For Y2Sc3AlN6 (C2/m), I searched for the pressure that brings the band gap to 1.112 eV ± 0.008 eV. All runs used HSE06+D3(BJ) in the unnamed code. All structures used here had first been relaxed with PBE. Only the settings 0, 5, 10 and 15 GPa are open to me for calculations.

At 0 GPa, the first result was 1.228 eV.

Because the first result was too high at the extreme setting, only one side of the range is left to search. I took 10 GPa next and obtained 1.115 eV.

The result lies within the tolerance of the target, so no further runs are needed.